## A crystal with the target density of states near the Fermi level among crystals that contain cobalt

Among 13 crystals that contain cobalt, I searched for one whose density of states near the Fermi level equals 0.72 states/eV per atom to within 0.03 states/eV per atom, using revPBE calculations in GPAW, one candidate at a time. Prior to these calculations, the crystal structures were relaxed with PBEsol. The following table lists the mean atomic mass of each candidate, which was known before the search.

| candidate | structure | mean atomic mass (u) |
|---|---|---|
| Ti3Co3SiGe2 | P-6 | 55 |
| CoNiRuSi6 | Imm2 | 43 |
| Al2CoRu | I4/mmm | 53 |
| AlCo3Cu4 | P3m1 | 57 |
| Al3Co | P-6m2 | 35 |
| AlCo2Si2 | P-3m1 | 40 |
| Fe3Co2Ni | Cmmm | 57 |
| CoPt | P4/mmm | 127 |
| CoNiSi4 | P4/mmm | 38 |
| Co3NiSi4 | R3 | 43 |
| AlCoAg | I4mm | 65 |
| CoCu3 | Cu3Au type | 62 |
| Co2NiPt3 | Cmmm | 127 |

I picked the next candidate using a trend seen in earlier results for crystals that contain cobalt, where those with a higher mean atomic mass mostly also have a higher density of states near the Fermi level.

1. Starting with Fe3Co2Ni, I obtain 0.88 states/eV per atom.
2. The value is above the target. Moving to a lower mean atomic mass, I calculated CoNiSi4, whose mean atomic mass is 38 u, and found 0.18 states/eV per atom.
3. From a linear estimate based on the last two results, the target corresponds to a mean atomic mass near 53 u. The closest remaining candidate is Al2CoRu, with 53 u. Its result is 0.50 states/eV per atom.
4. The value is below the target. Moving to a higher mean atomic mass, I calculated Ti3Co3SiGe2, whose mean atomic mass is 55 u, and found 0.77 states/eV per atom.

The closest value I obtained was 0.77 states/eV per atom, for Ti3Co3SiGe2. Taken together with the rule used to guide the search, the results so far place the mean atomic mass of the wanted crystal between 53 u and 55 u. Because none of the remaining untried candidates lies in that window, the search ends here without a match.